Which of 10 crystals of space group C2/m has a longitudinal speed of sound of 5.265 km/s, within 0.200 km/s? To find out, the longitudinal speed of sound is calculated with MACE-MPA-0 in MACE 0.3.16, one candidate at a time. The following table gives the known mean atomic mass for every candidate.

| candidate | mean atomic mass (u) |
|---|---|
| NbAs2 | 81 |
| Zr3CN2 | 52 |
| Ta4VCr2N7 | 70 |
| CoNi2Pt | 93 |
| ZrTi2MoC4 | 41 |
| Mg2SiGeO6 | 25 |
| Cs2CuAuO2 | 93 |
| Zr2HfN3 | 67 |
| Ge3SnTe4 | 106 |
| MnCoNi6 | 58 |

Among crystals of space group C2/m, the mean atomic mass and the longitudinal speed of sound tend to move in opposite directions in earlier results, so a higher mean atomic mass points to a lower longitudinal speed of sound. This helps decide where to look. For Mg2SiGeO6, the first crystal tried, the result is 7.940 km/s. That is too high, so the next candidate should have a higher mean atomic mass: MnCoNi6, with 58 u. It gives 6.039 km/s. Joining the last two results with a straight line points to a mean atomic mass of about 71 u. Among those still untried, Ta4VCr2N7 (70 u) is nearest, and its result is 5.151 km/s. That falls inside the tolerance, so this is the crystal the search set out to find.